Question: which of these 12 crystals that contain chlorine reaches a band gap of 5.07 eV, within 0.20 eV? I answer it by calculating candidates one by one with LDA (VWN) in FLEUR MaX-R8.1. All structures were first relaxed with PBE+D3(BJ), and I used them as they were. Below is the mean atomic mass of every candidate, known before the search.

| candidate | structure | mean atomic mass (u) |
|---|---|---|
| CuBiSbCl | P3m1 | 107 |
| MgCl2 | R-3m | 32 |
| ZrPCl | P3m1 | 53 |
| AuCl | P4_2/ncm | 116 |
| MgZnCl4 | C2/m | 39 |
| ZrCl4 | P2/c | 47 |
| LuYCl6 | C2 | 60 |
| CaMgCd2Cl8 | P2/m | 48 |
| CaClF | P3m1 | 32 |
| BiTeCl | P6_3mc | 124 |
| CuCl2 | C2/m | 45 |
| AuBiCl4 | Cmmm | 91 |

Among crystals that contain chlorine, a higher mean atomic mass has mostly gone with a smaller band gap in earlier results, and this guides my choice. The first candidate is LuYCl6. Its band gap is 4.39 eV. The result is below the target. Next I try ZrCl4, whose mean atomic mass is lower (47 u), and obtain 3.45 eV. Contrary to the rule of thumb, ZrCl4 brings me further from the target. I note that the mean atomic mass is not all that counts and carry on. To bring the value up I need a lower mean atomic mass, so I calculate MgCl2 (32 u) and find 5.20 eV. With 5.20 eV, MgCl2 is close enough to 5.07 eV. The search took three runs.